# Going through crystals that contain indium to match a minimum direct gap

The goal is to find, among 10 crystals that contain indium, one with a minimum direct gap of 0.840 eV to within 0.050 eV. We compute the minimum direct gap candidate by candidate, using PBE in SIESTA. We can write down the volume per atom for each candidate, since earlier calculations already give it:

```
candidate	structure	volume per atom (Å³)
Al2GaIn2Sb5	C2	32.8
Al5InAs3P3	Cm	23.3
AlInO3	Cm	11.9
GaInS2	I222	24.1
AlIn2N3	P3m1	14.5
Sc3InN4	C2/m	12.0
AlIn2N3	P-3m1	11.7
InP	R-3m	27.0
In2Ge2O7	Fd-3m	11.2
AlGaInAs3	Cm	25.7
```

Because earlier results for crystals that contain indium show a larger volume per atom mostly paired with a smaller minimum direct gap, the volume per atom guides which candidate to try.

Our first calculation is for AlIn2N3 (P3m1), which comes to 0.299 eV.

This undershoots. The search turns to In2Ge2O7, whose volume per atom is smaller at 11.2 Å³. The result is 0.851 eV.

So this is the crystal we were looking for.